### Matching a target effective electron mass within crystals that contain zirconium

Question: which of 11 crystals that contain zirconium has an effective electron mass of 0.40 mₑ, within 0.07 mₑ? The effective electron mass is calculated with SCAN in VASP 6.6.1, one candidate at a time. Before these calculations, the crystal structures had been relaxed with r2SCAN. Earlier calculations already provide the band gaps of the candidates, shown here:

| candidate | structure | band gap (eV) |
|---|---|---|
| ZrSiGeO6 | P2 | 5.062 |
| Mg2ZrHfO6 | Fm-3m | 1.371 |
| SrCaZr2O6 | P4/mmm | 3.880 |
| Ba4ZrTiSn2O12 | I4/mmm | 2.699 |
| Zr2HfTiO8 | Cm | 3.324 |
| ZrO2 | C2/m | 4.913 |
| ZrTiGe2O6 | I4mm | 1.860 |
| Zr3GeO8 | Amm2 | 3.248 |
| ZrSi3Ge2N8 | Pm | 2.845 |
| ZrHfO4 | Pc | 4.420 |
| BaSrZrPbO6 | F-43m | 2.860 |

For crystals that contain zirconium, earlier results suggest that the effective electron mass is mostly larger where the band gap is larger, so the choice follows the band gap.

First up is ZrSiGeO6, at 0.68 mₑ.

To come down, the next choice is ZrHfO4, whose band gap of 4.420 eV is smaller. It gives 1.99 mₑ.

Against the rule of thumb, ZrHfO4 lands further from the target. The band gap alone does not decide the result, and the search continues. To come down, the next choice is ZrTiGe2O6, whose band gap of 1.860 eV is smaller. It gives 0.43 mₑ.

This crystal fits the target, so the search stops here.